For WMoSi3Ge (P4mm), the question was at which biaxial strain in the (001) plane its volume per atom would equal 13.93 Å³, to within 0.03 Å³. Runs with PBEsol in GPAW 26.7.0 were made to answer it. Runs could be performed only at 0, +0.75, +1.5 and +2.25 %.

The first run, at 0 %, gave 13.74 Å³. At this stage the result was too low. It is known that stretching a crystal usually gives it more volume, so the search moved to +1.5 %. There the value was 14.08 Å³. A straight line through the last two runs reached the target at about +0.84 %. The nearest available setting was +0.75 %, which gave 13.91 Å³. Since this fell within the tolerance, the search stopped after three runs.

Each run described above appears in the table below, ordered by when it was made.

```
strain (%)  volume per atom (Å³)
0                          13.74
1.5                        14.08
0.75                       13.91
```